Target: a minimum optical phonon frequency of 128.9 cm⁻¹, within 3.0 cm⁻¹, among 10 crystals of space group I-4m2 that contain phosphorus. Each candidate is calculated separately with MACE-MPA-0 in MACE.

The table lists the bulk modulus of each candidate, known from previous calculations.

```
candidate  bulk modulus (GPa)
In3AsP2                 63.88
AlGa2P3                 85.48
CaLiNiP2                80.76
In3Sb2P                 47.06
CaNiCuP2                88.29
BaNiCuP2                71.63
In5AsP4                 65.69
CaCoNiP2                98.78
Al3AsP2                 93.37
In3SbP2                 55.91
```

For crystals of space group I-4m2 that contain phosphorus, previous results show the minimum optical phonon frequency is mostly higher where the bulk modulus is higher. We use this to pick the next candidate. Candidate 1 is In3Sb2P, with a minimum optical phonon frequency of 43.1 cm⁻¹. That's too low, so next is a crystal with a higher bulk modulus: Al3AsP2, at 93.37 GPa. It gives 116.1 cm⁻¹. Too low. Going to a higher bulk modulus, I picked CaCoNiP2 (98.78 GPa), which gives 130.6 cm⁻¹. That is the one. Finished after three runs.